We search 9 crystals of two elements for an elastic constant C12 of 42.68 GPa, within 7.00 GPa. Candidates are calculated one by one with CHGNet 0.3.0 in the chgnet package.

The mean nearest-neighbour distance of every candidate is known from earlier calculations. The table lists them.

\begin{tabular}{lrr}
\hline
candidate & structure & mean nearest-neighbour distance (Å) \\
\hline
Au3Pd & Cu3Au type & 2.9074 \\
Cu3Pd & Cu3Au type & 2.6254 \\
LaPb3 & Cu3Au type & 3.5224 \\
AlCo & CsCl type & 2.4718 \\
VC & rock salt & 2.0815 \\
Ag2Se & Pn-3m & 2.4871 \\
TaC & rock salt & 2.2424 \\
HfRu & CsCl type & 2.8119 \\
ThN & rock salt & 2.5858 \\
\hline
\end{tabular}

In crystals of two elements, a larger mean nearest-neighbour distance tends to come with a lower elastic constant C12. Earlier results show this, and it steers the next pick.

The first calculation, for HfRu, gives an elastic constant C12 of 194.25 GPa. The result exceeds the target, so a larger mean nearest-neighbour distance is needed. LaPb3 has 3.5224 Å and gives 40.29 GPa. This is the crystal we looked for.